This search looks for the pressure at which Bi3Sb4Br3 (C2/m) reaches a lattice parameter c of 6.91 Å, within 0.03 Å. I ran the calculations with PBE in the unnamed plane-wave code. In this setup, runs are possible only at 0, 1, 2 and 4 GPa.

Starting point: 0 GPa, result 7.56 Å. The value so far is too high. Since pressure usually shortens the lattice parameters, I moved to 2 GPa, which gave 7.08 Å. That moved toward the target but fell short. Going further, to 4 GPa, gave 6.91 Å. The result lies within the tolerance of the target, so no further runs are needed.

The following table gives each run I performed, in the order in which it was done.

| pressure (GPa) | c (Å) |
|---|---|
| 0 | 7.56 |
| 2 | 7.08 |
| 4 | 6.91 |